At which biaxial strain in its plane does the ionisation energy of Sb2S3 (single layer) come to 5.399 eV, within 0.005 eV? This is found out here by a series of calculations with PBEsol, carried out in VASP 6.6.1. The choice of settings is limited, since a run can be set up only at -1.5, -0.75, 0, +0.75 and +1.5 %.

First, the calculation is run at 0 %, giving 5.373 eV. So far the value is too low. One run is not enough to show which way to go, so the calculation is repeated at -0.75 %, giving 5.348 eV. From the last two runs, a straight line gives about +0.78 % for the target. The closest available setting, +0.75 %, is chosen, and 5.401 eV is found. The result is close enough to the target, 5.399 eV, and no further runs are needed. In total, three runs were made.